Question: at which biaxial strain in the (0001) plane does the minimum optical phonon frequency of Li2BrCl (P3m1) reach 60 cm⁻¹, within 1 cm⁻¹? Calculations with PBEsol in the unnamed plane-wave code are used to find out. Runs can be done only at -1, 0, +1 and +2 %.

First run at 0 %: 57 cm⁻¹. Too low so far, and one run does not show which way to go. A second run at -1 % gives 55 cm⁻¹. The last step went the wrong way. On the other side, at +1 %, the value is 60 cm⁻¹. Target reached, and the search ends after three runs.

Each run from the steps above appears here in sequence.

```
strain (%)  min. optical phonon at Γ (cm⁻¹)
0                                        57
-1                                       55
1                                        60
```